The task is to find, among 12 crystals of three elements, a crystal whose maximum zone-centre phonon frequency without LO shift is 365.5 cm⁻¹ within 30.0 cm⁻¹. Each candidate is calculated in turn with PBEsol, using Quantum ESPRESSO 7.5. From earlier calculations, the candidates have the following volumes per atom:

| candidate | structure | volume per atom (Å³) |
|---|---|---|
| Ta2NbN3 | P-6m2 | 10.60 |
| LiTaO3 | P4/mbm | 11.30 |
| CuAgO | Cmme | 14.57 |
| TaNi2Pb | Heusler | 14.86 |
| CaZnO2 | I4_1/amd | 11.67 |
| Mg3PCl3 | Pm-3m | 19.99 |
| CaTlBi | half-Heusler | 33.74 |
| YSc2N3 | P-3m1 | 12.17 |
| LiAlSi | half-Heusler | 17.07 |
| TiAl2Ru | F-43m | 14.15 |
| ScPO4 | Cmmm | 9.53 |
| HfAlAu2 | Heusler | 17.42 |

Guide for the search: in earlier results for crystals of three elements, a larger volume per atom mostly came with a lower maximum zone-centre phonon frequency without LO shift.

The first candidate is LiTaO3, with a maximum zone-centre phonon frequency without LO shift of 899.8 cm⁻¹. The value exceeds the target. A crystal with a larger volume per atom is next, Mg3PCl3 with 19.99 Å³, and it gives 332.1 cm⁻¹. From a straight line through the two latest results, the target lies at a volume per atom of roughly 19.48 Å³. We take HfAlAu2, with 17.42 Å³, and obtain 199.5 cm⁻¹. The step to HfAlAu2 went the wrong way, contrary to the rule of thumb. The volume per atom is only part of the picture. As the result is too low, a candidate with a smaller volume per atom is taken next. For TiAl2Ru (14.15 Å³), the calculation gives 379.8 cm⁻¹. That meets the tolerance. The search ends here after four runs.